I search 10 crystals that contain oxygen for a band gap of 5.41 eV, allowing 0.10 eV. One candidate at a time, I compute the band gap with PBE0 in Quantum ESPRESSO 7.5. I took the crystal structures from earlier relaxations with r2SCAN.

Below is the mean atomic mass of every candidate, known before the search.

| candidate | mean atomic mass (u) |
|---|---|
| TiSiN2O (Cc) | 24.0 |
| NaLa2FeO6 (R-3) | 45.3 |
| Ba2LaRuO6 (R-3) | 61.1 |
| K2BrClO6 (R3m) | 29.0 |
| SrO2 (I4/mmm) | 39.9 |
| KClO3 (R3m) | 24.5 |
| KCdCO3F (P-6m2) | 32.9 |
| TiO2 (P6_3/mmc) | 26.6 |
| LaTiNO2 (I2_12_12_1) | 46.6 |
| Ba2LaRuO6 (C2/m) | 61.1 |

I choose using a trend from earlier results for crystals that contain oxygen: where the mean atomic mass is higher, the band gap is mostly smaller. I begin with LaTiNO2 and get a band gap of 3.02 eV. Since that falls short, I pick TiO2, with the lower mean atomic mass of 26.6 u. Its result is 5.72 eV. The straight line through the last two results crosses the target at a mean atomic mass of about 28.9 u. I therefore calculate K2BrClO6 (29.0 u), which gives 6.64 eV. The result for K2BrClO6 moved away from the target, against the rule of thumb. So the mean atomic mass is not all that counts, and I continue the search. To bring the value down I need a higher mean atomic mass, so I calculate SrO2 (39.9 u) and find 5.45 eV. That matches the target of 5.41 eV within the tolerance, so I stop here.